The question to be answered is which of 11 crystals that contain germanium has an elastic constant C11 of 241.44 GPa, within 6.00 GPa. The elastic constant C11 is calculated for one candidate at a time with PBE in CP2K 2026.2. The following values of the formation energy are available from earlier calculations.

```
candidate,structure,formation energy (eV/atom)
Si2Ge3Sn,I-4m2,0.08
GeO2,P3_221,-1.48
PdIrGe,P4/nmm,-0.19
SiGe2Sn,P-4m2,0.10
TiSiGe2,P-4m2,0.36
TaSi3Ge4,P-43m,0.42
SiGe,wurtzite,0.06
ZrNiGe,half-Heusler,-0.78
TaGeSnC,P3m1,0.74
HfZn2GeO6,R3,-2.05
GeSnO4,I-4m2,-1.34
```

Among crystals that contain germanium, a higher formation energy has mostly been found to go with a lower elastic constant C11. The choice of candidates is guided accordingly.

The search is begun with SiGe, for which 156.65 GPa is obtained.

As the result is too low, ZrNiGe is taken next, its formation energy of -0.78 eV/atom being lower. The calculation gives 242.51 GPa.

This crystal meets the target within the tolerance, and no further candidates are examined after two runs.